Among 11 crystals of four elements, a crystal with an effective hole mass of 1.3 mₑ within 0.1 mₑ is sought. The effective hole mass is calculated for one candidate at a time, with r2SCAN in the unnamed plane-wave code.

Earlier calculations give the band gap of every candidate, as listed in the following table.

```
candidate    structure  band gap (eV)
Y3Sc2GaN6         C2/m          0.880
Y2BeAs2Te        P-6m2          1.221
In2Ag2SeS3          C2          0.723
Cd5HgSe3S3        P3m1          0.604
Y2AlGaO6            R3          5.738
ScHfTaO6        P4_2nm          3.982
Sr2HfPbO6        Fm-3m          3.254
TaCuAg2Te4       P-42m          1.355
Al2Ga2InAs5       Imm2          1.178
Al2CuPSe2        I-4m2          1.316
Ga6Sb2AsP3          Pm          0.539
```

A trend is known from earlier results for crystals of four elements: a larger band gap mostly goes with a larger effective hole mass. It is applied here to guide the choice.

The search starts with Al2Ga2InAs5, which gives 0.2 mₑ. A larger band gap is sought because the last value is too low. The candidate ScHfTaO6 (3.982 eV) is taken and gives 2.1 mₑ. A straight line through the last two results puts the target at a band gap of about 2.801 eV. Of the remaining candidates, Sr2HfPbO6 comes nearest (3.254 eV) and gives 1.3 mₑ. The result for Sr2HfPbO6, 1.3 mₑ, meets the target.